**Which biaxial strain in the (0001) plane gives HfSiO4 (P-6m2) the wanted density**

The target was a density of 3.289 g/cm³ for HfSiO4 (P-6m2), within 0.007 g/cm³, reached by varying the biaxial strain in the (0001) plane. The calculations used r2SCAN+rVV10 in VASP. Runs were possible only at -4.5, -3, -1.5 and 0 %.

The first run, at -4.5 %, gave 3.425 g/cm³. It is known that stretching a crystal usually lowers its density. Because the current value was too high, -3 % was chosen next. It gave 3.377 g/cm³. The last two results, joined by a straight line, pointed to about -0.3 %. The nearest setting was 0 %, which gave 3.292 g/cm³. This was close enough to 3.289 g/cm³ to end the search. In total it took three runs.